# The share of Sb replaced by As at which AlGa2InSb4 (Cm) has the wanted volume per atom

Goal: find the share of Sb replaced by As at which AlGa2InSb4 (Cm) has a volume per atom of 23.33 Å³ (±0.30 Å³). All runs used LDA in GPAW. Runs are only available at 0, 25, 50, 75 and 100 %.

The first run, at 25 %, gives 27.68 Å³. That is too high, and one run doesn't tell which way to go, so I tried 75 %: 24.82 Å³. That moved the right way but too little. At 100 % I get 23.48 Å³. That meets the target of 23.33 Å³ within the tolerance, so no further runs are needed.